Crystals of space group P6_3/mmc with a given maximum zone-centre phonon frequency without LO shift

For 10 crystals of space group P6_3/mmc, the question is which one has a maximum zone-centre phonon frequency without LO shift of 264.5 cm⁻¹ within 20.0 cm⁻¹. Runs use SevenNet-l3i5 with SevenNet, one crystal at a time.

Candidates listed with their known mean atomic mass:

```
candidate,mean atomic mass (u)
SiGe3C2,45.00
SrAuBi,164.52
Ti3Ga,53.33
CdNi2Si,64.47
GaBiO3,65.34
CaRuO3,37.83
AlAuO2,63.99
Mo3SiC2,56.66
AlAgO2,41.71
AlCuO2,30.63
```

In earlier results for crystals of space group P6_3/mmc, those whose mean atomic mass is higher mostly have a lower maximum zone-centre phonon frequency without LO shift. The selection follows this rule, restricted to crystals of space group P6_3/mmc.

Starting with SiGe3C2, the calculated maximum zone-centre phonon frequency without LO shift is 306.6 cm⁻¹. Too high: the search moves to a higher mean atomic mass, choosing Ti3Ga (53.33 u). The result is 254.0 cm⁻¹. With this result the crystal meets the target of 264.5 cm⁻¹, after two runs in all.